Task: among 9 crystals of space group R-3m, find one with a transverse speed of sound of 2.654 km/s (tolerance 0.100 km/s). Method: SevenNet-0, in SevenNet 0.13.0, one candidate per run.

Earlier calculations give the following values of volume per atom for the candidates.

| candidate | volume per atom (Å³) |
|---|---|
| HgSbSe2 | 25.9 |
| Cs2Sc2SO3 | 27.6 |
| Hf2AlN | 15.9 |
| ScZn2Al3O8 | 10.3 |
| Cu3AgO2 | 14.0 |
| ScAgF4 | 13.7 |
| Al4CoNi2Ru | 12.4 |
| Zr4C3O | 12.9 |
| ScZrC2 | 13.2 |

Among crystals of space group R-3m, a larger volume per atom has mostly gone with a lower transverse speed of sound in earlier results. The choice of candidate follows this trend. For ScZn2Al3O8, the first candidate, the transverse speed of sound is 4.296 km/s. The result exceeds the target. Next: Hf2AlN, whose volume per atom is larger (15.9 Å³). Result: 2.219 km/s. The linear estimate for the volume per atom is about 14.7 Å³, and of the remaining candidates Cu3AgO2 comes nearest, with 14.0 Å³. It gives 1.316 km/s. With Cu3AgO2, the result moved away from the target. The rule of thumb fails here, so volume per atom is not the only factor. The search continues. Since the last result is too low, the next candidate has a smaller volume per atom: Al4CoNi2Ru, at 12.4 Å³, giving 2.669 km/s. This meets the target of 2.654 km/s, so the search ends with this crystal.